## Matching a desired surface energy within a set of films with (010) faces that contain arsenic

Here we search 12 films with (010) faces that contain arsenic for one with a surface energy of 0.86 J/m², accepting a deviation of 0.03 J/m². The calculations, made one candidate at a time, use PET-OMat-S+D3(BJ) in UPET. Earlier calculations have already given the mean nearest-neighbour distance of every candidate. These values are collected in the following table.

```
candidate        crystal structure    film  mean nearest-neighbour distance (Å)
AlGa2Sb2As(010)               Imm2   8.6 Å                               2.5617
AlB3As2P2(010)                  Cm   6.8 Å                               2.0253
Al2GaAs3(010)                 Imm2  12.1 Å                               2.4441
AlInAsP(010)                    Pm   6.1 Å                               2.4314
Ga6As5P(010)                    Cm  11.9 Å                               2.4142
Al2InSbAs2(010)               Imm2   4.2 Å                               2.5092
CeRhAs(010)                   Pnma   4.3 Å                               2.4862
Al2BAs3(010)                  Imm2  17.1 Å                               2.2219
GaIn5As6(010)                   Cm  13.0 Å                               2.5782
Nb2AsP(010)                     Pc   9.6 Å                               2.5105
Al3InAs4(010)                   Cm  10.2 Å                               2.4657
GaIn2SbAs2(010)               Imm2  12.9 Å                               2.5715
```

It helps to know a trend seen in earlier results for films with (010) faces that contain arsenic: a larger mean nearest-neighbour distance usually comes with a lower surface energy. We rely on this trend when picking candidates. Our starting candidate is AlGa2Sb2As(010), whose surface energy is found to be 0.71 J/m². The result lies below the target. We therefore turn to Al2InSbAs2(010), which has a smaller mean nearest-neighbour distance of 2.5092 Å, and obtain 0.66 J/m². Against our expectation, Al2InSbAs2(010) takes us further from the target. Evidently the mean nearest-neighbour distance does not determine the result on its own. We are below the target, so we look for a smaller mean nearest-neighbour distance. The choice falls on Al2GaAs3(010), with 2.4441 Å, which gives 0.98 J/m². The last two results define a straight line, which reaches the target at a mean nearest-neighbour distance of approximately 2.4685 Å. The remaining candidate nearest to this is Al3InAs4(010), with 2.4657 Å, and it gives 0.86 J/m². This is the crystal we were looking for, and the search ends here after four runs.